## Screening crystals of space group I4/m for a wanted elastic constant C13

Goal: an elastic constant C13 of 113 GPa ± 7 GPa among 11 crystals of space group I4/m. Candidates are calculated one by one (SevenNet-l3i5, SevenNet).

Earlier calculations give the formation energy of each candidate:

| candidate | formation energy (eV/atom) |
|---|---|
| Nb4VN5 | -0.93 |
| CoNi2Pt12 | -0.05 |
| HfNbPb2O6 | -2.22 |
| Nb5Se4 | -0.68 |
| Zr4CrN5 | -1.37 |
| VW4N5 | -0.21 |
| Ta4VN5 | -0.98 |
| Hf4CrN5 | -1.47 |
| Hf5Se4 | -1.01 |
| Ba2HfPbO6 | -2.55 |
| Ba2SnPbO6 | -1.93 |

Earlier results for crystals of space group I4/m show that those with a higher formation energy mostly have a higher elastic constant C13. This guides the choice.

Ba2HfPbO6 comes first and yields 93 GPa. Too low, hence HfNbPb2O6, with formation energy -2.22 eV/atom, which is higher. It gives 111 GPa. So this crystal is the one sought.